## Films with (11-20) faces screened for a given electron affinity

The question is which of 10 films with (11-20) faces has an electron affinity of 4.060 eV, within 0.030 eV. The electron affinity is calculated for one candidate at a time with BLYP in VASP 6.6.1. The calculations were done on structures that had previously been relaxed with PBEsol. Values of band gap, known for each candidate from previous calculations, are summarised in the following table.

| candidate | crystal structure | film | band gap (eV) |
|---|---|---|---|
| AlAuTe2(11-20) | P3m1 | 8.8 Å | 1.137 |
| Al2GaIn2P5(11-20) | R3m | 8.0 Å | 1.448 |
| YAlN2(11-20) | R-3m | 9.6 Å | 1.516 |
| In2AsP(11-20) | P3m1 | 6.3 Å | 1.109 |
| SnGeSiC(11-20) | R3m | 7.5 Å | 0.186 |
| GeTe(11-20) | R3m | 10.4 Å | 0.616 |
| AlInCdO4(11-20) | R3m | 8.3 Å | 1.324 |
| GaInTe2(11-20) | R-3m | 4.2 Å | 0.493 |
| GeS(11-20) | R3m | 11.3 Å | 0.865 |
| ZnSnSbAs(11-20) | R3m | 4.3 Å | 0.604 |

Earlier results for films with (11-20) faces show that those with a larger band gap mostly have a smaller electron affinity. This was used to guide the choice of candidates.

1. First, AlAuTe2(11-20) is tried, giving 3.825 eV.
2. The result is below the target. In2AsP(11-20), whose band gap is smaller (1.109 eV), is calculated next, and 3.962 eV is obtained.
3. The value lies below the target, and a candidate with a smaller band gap is taken: GeS(11-20) (0.865 eV), which gives 3.697 eV.
4. Against the rule of thumb, GeS(11-20) led further from the target, which shows that more than the band gap matters. The search is continued nonetheless. Since the value is too low, a smaller band gap is looked for. GeTe(11-20) (0.616 eV) is chosen and gives 3.864 eV.
5. Fitting a straight line to the last two results gives a band gap of about 0.324 eV. So SnGeSiC(11-20) is next, at 0.186 eV. Its result is 4.048 eV.

Since the result lies within the tolerance of the target, the search among the crystals is ended here, after five runs.